We seek the share of Mg replaced by Sb for which the lattice parameter c of MgSiN2 (Pna2_1) equals 5.0669 Å within 0.0060 Å. The calculations are done with PET-OMat-S using UPET. Only the settings 0, 6.25, 12.5 and 25 % were available for the runs.

We begin at 6.25 %. The result is 5.0461 Å. The result is below the target. With only one point, the direction is unknown. A run at 0 % gives 5.0304 Å. The last two runs suggest, on a straight line, a setting of about 14.5 %. The closest available choice is 12.5 %, which gives 5.0644 Å. This is close enough to the target value of 5.0669 Å. The search therefore ends.

The table below lists all runs described above, in the order in which they were made.

```
share replaced (%)   c (Å)
6.25                5.0461
0                   5.0304
12.5                5.0644
```